Searching among crystals of space group P3m1 for a chosen elastic constant C13

Using SevenNet with SevenNet-l3i5, we calculate the elastic constant C13 of 14 crystals of space group P3m1 one at a time, until one reaches 33.35 GPa within 4.00 GPa.

For reference, we list the mean nearest-neighbour distance of each candidate. These values come from earlier calculations.

```
candidate    mean nearest-neighbour distance (Å)
Mg4Hg2TeSe5                                 2.65
HfTi4NbN6                                   2.15
NiCu2AuSn4                                  2.61
Be2Hg2SeS3                                  2.30
MgZnCdTe3                                   2.76
AlIn3N4                                     2.07
NbMoSi3C5                                   1.94
Al3NiRh                                     2.50
Si2GeSnC2                                   1.99
Zn5Cd3S8                                    2.41
Al2InAs3                                    2.52
Mn2Cd2Te3Se                                 2.88
TiV4CN4                                     2.05
Hg3SeS2                                     2.62
```

Earlier results for crystals of space group P3m1 show that those with a larger mean nearest-neighbour distance mostly have a lower elastic constant C13. We use this to guide the choice of candidates.

The calculation for MgZnCdTe3 comes first and gives 22.94 GPa. That lies below the target, so we look for a smaller mean nearest-neighbour distance. The choice is Mg4Hg2TeSe5, whose mean nearest-neighbour distance is 2.65 Å, and the result is 27.75 GPa. From a linear estimate based on the last two runs, the target should lie at a mean nearest-neighbour distance near 2.52 Å. The closest candidate left is Al2InAs3, with 2.52 Å. Its result is 36.03 GPa. This is close enough to the target, so we have found the crystal in question.